This brief seeks the pressure that brings the mean nearest-neighbour distance of MoO2 (P4_2/mnm) to 2.002 Å within 0.001 Å, using PBE in the unnamed plane-wave code. The available settings are limited to 0, 3, 6 and 9 GPa.

Starting at 0 GPa gives 2.013 Å. Current value: too high. As pressure usually brings the atoms closer together, the search turns to 6 GPa, which returns 1.993 Å. By a linear estimate the target lies at about 3.3 GPa. The nearest setting is 3 GPa, and it returns 2.002 Å. That meets the target of 2.002 Å within the tolerance, and the search stops after three runs.